The target is a band gap of 3.503 eV, within 0.100 eV, among 8 crystals with the wurtzite structure. The band gap is obtained for one candidate at a time from RPBE calculations in Elk. Prior to these calculations, all structures were relaxed with PBE. The mean atomic mass of each candidate is already known and is listed below.

| candidate | mean atomic mass (u) |
|---|---|
| MgO | 20 |
| AlP | 29 |
| CdSe | 96 |
| AlSb | 74 |
| MgS | 28 |
| MgTe | 76 |
| MgSe | 52 |
| CuCl | 49 |

In earlier results for crystals with the wurtzite structure, the mean atomic mass and the band gap mostly move in opposite directions: a higher mean atomic mass goes with a smaller band gap. This is used to select candidates. Starting with MgSe, the calculation gives a band gap of 2.757 eV. The result lies below the target. Moving to a lower mean atomic mass, the next candidate is AlP, at 29 u, and it gives 2.055 eV. For AlP, the result deviates further from the target, which the rule of thumb does not predict. Factors other than the mean atomic mass evidently contribute, and the search continues. Since the value is too low, a candidate with a lower mean atomic mass follows, namely MgO with 20 u. The calculation gives 3.568 eV. The search is complete, since this crystal meets the target, 3.503 eV.